To find the biaxial strain in the (001) plane for which the minimum direct gap of CaF2 (fluorite) is 9.526 eV (within 0.006 eV), I ran a series of HSE06@PBE calculations in GPAW. The crystal structures had been relaxed with PBE before these calculations. Only -1, -0.5, 0, +0.5 and +1 % can be used as settings.

At +0.5 %, the first calculation yields 9.399 eV. This is below the target, and a single run does not show which way to go, so I made a second run at -0.5 %. It gives 9.509 eV.

That moved the result toward the target without reaching it, so the next run was further along, at -1 %. It yields 9.537 eV. The search ends without a setting inside the tolerance. Settings -1 % and -0.5 % are neighbours and bracket the target of 9.526 eV, yet both miss it. I report -1 % as the closest, giving 9.537 eV, and a linear interpolation between -1 % and -0.5 % places the target at roughly -0.80 %.